The goal is a band gap of 4.590 eV, within 0.200 eV, and the candidates are 16 crystals of three elements. Calculations with HSE06@PBE in GPAW 26.7.0 are done for one candidate at a time. The calculations were performed on crystal structures previously relaxed with PBEsol. Below is a table of the candidates and their known mean atomic mass.

```
candidate         mean atomic mass (u)
GaInP2 (Aem2)                       62
Li3AlH6 (R-3)                        5
Hf2Si3C5 (P3m1)                     50
Sr2SnO4 (I4/mmm)                    51
Ga3InN4 (Amm2)                      48
AlGa2P3 (P6_3mc)                    43
HfSnTe4 (I-4)                      135
InTlS2 (I4/mcm)                     96
SiAs2O7 (P6_3/m)                    29
In2MoO6 (P-31m)                     47
Pb3Te2Se (P-3m1)                   159
Ag2CO3 (P2_1/m)                     46
InAsO4 (P3_121)                     42
AgReO4 (I4_1/a)                     60
MgZnO2 (Ima2)                       30
AlInO3 (R3c)                        38
```

Earlier results for crystals of three elements show that those with a higher mean atomic mass mostly have a smaller band gap. This guides the choice of candidates.

1. The search begins with GaInP2. Its band gap is 1.926 eV.
2. The result is below the target. We therefore move to a crystal with a lower mean atomic mass, namely Li3AlH6 (5 u), which gives 4.646 eV.

This crystal meets the requirement, and the search ends here.